Sought is the pressure at which ZrPbSeO2 (P4/mmm) has a change in volume per atom of -9.968 % (within 0.500 %). Calculations with MACE-MPA-0 in MACE 0.3.16 are used for this. Runs may be carried out at 5, 10, 15 and 20 GPa, and at no other settings.

At 15 GPa, a value of -13.466 % is found in the first run.
This is too low, and with one run it is not yet known which way to go. A second run is made at 10 GPa, giving -9.814 %.
With this, the target of -9.968 % is met within the tolerance, and the search is ended.